Finding the pressure that gives ZrHf3Si4 (Pmm2) the wanted density

We look for the pressure that gives ZrHf3Si4 (Pmm2) a density of 9.358 g/cm³, within 0.060 g/cm³. Each run is a MACE-MPA-0 calculation in MACE 0.3.16. You can run the calculation at 0, 3, 6, 9 and 12 GPa, but at no other setting.

The first run is at 12 GPa. It gives 9.491 g/cm³. So far the result is too high. We use a known fact here: pressure raises the density. This points to 6 GPa, which gives 9.005 g/cm³. A linear estimate from the last two runs gives about 10.4 GPa. The nearest setting available is 9 GPa. There we get 9.212 g/cm³. The target 9.358 g/cm³ lies between the results for 9 GPa and 12 GPa. These two settings are neighbours. Neither result is within the tolerance. The closest is 12 GPa, with 9.491 g/cm³. A straight line between the two results reaches the target at about 10.6 GPa.